Which of these 11 crystals of four elements has an effective hole mass of 1.168 mₑ, within 0.080 mₑ? We find out by running LAK in VASP on one candidate at a time. The structures we start from come out of an earlier relaxation with PBEsol, not with the method used here. Here is the band gap for each candidate, taken from earlier calculations.

| candidate | structure | band gap (eV) |
|---|---|---|
| Cd5HgTeSe5 | P3m1 | 0.31 |
| Cs2Pt3Se2S2 | Fmm2 | 1.74 |
| Y2ZrHfO7 | Cm | 4.82 |
| SrLa2TiO6 | R32 | 2.47 |
| Y2Sc2InN5 | Cm | 1.61 |
| Cd5HgSeS5 | P3m1 | 1.17 |
| ZrGe2SnO6 | Amm2 | 1.96 |
| ZrTiPb2O6 | P4/mmm | 2.20 |
| Li2TaNbO6 | R-3 | 3.48 |
| ScGa2InO6 | P-3m1 | 3.03 |
| Na3PSe2S2 | P2_1 | 2.16 |

For crystals of four elements, earlier results tell us something useful: when the band gap is larger, the effective hole mass is mostly larger too. So we let the band gap steer the search.

We begin with Cs2Pt3Se2S2 and get 0.992 mₑ. That is too low, so we pick a crystal with a larger band gap: ZrGe2SnO6, at 1.96 eV, which gives 1.152 mₑ. So this is the crystal we are looking for, and we stop after two runs.